The aim is to find, among 10 crystals of space group P3m1, one with an isotopically pure lattice thermal conductivity at 300 K of 49 W/(m K) within 3 W/(m K). Candidates are calculated one at a time with PET-OMat-S in UPET. The table below gives the known mean atomic mass of every candidate.

\begin{tabular}{lr}
\hline
candidate & mean atomic mass (u) \\
\hline
SiGe2C3 & 34.9 \\
Al3Ga2InSb6 & 88.8 \\
Al3Ga2InAs6 & 65.4 \\
GaIn3N4 & 58.8 \\
Al3Ga2InN6 & 34.9 \\
Ga2InSbAs2 & 87.6 \\
Al3Ga2InP6 & 43.4 \\
Cd3Se2S & 87.9 \\
Sc2InN3 & 41.1 \\
ZnCd5Te6 & 116.1 \\
\hline
\end{tabular}

The choice is guided by earlier results for crystals of space group P3m1: in these, a higher mean atomic mass mostly accompanies a lower isotopically pure lattice thermal conductivity at 300 K.

The first candidate is SiGe2C3, whose isotopically pure lattice thermal conductivity at 300 K comes out as 272 W/(m K). As the value is above the target, ZnCd5Te6 is tried next, having a higher mean atomic mass (116.1 u). It yields 4 W/(m K). Since the result is too low, Al3Ga2InSb6 is chosen next for its lower mean atomic mass of 88.8 u. The result is 12 W/(m K). The result falls short of the target, so the search turns to a lower mean atomic mass. With Al3Ga2InAs6, whose mean atomic mass is 65.4 u, the value is 18 W/(m K). This is too low, so a crystal with a lower mean atomic mass is taken next: GaIn3N4, whose mean atomic mass is 58.8 u. It gives 49 W/(m K). The crystal therefore meets the requirement, and the search stops after five runs.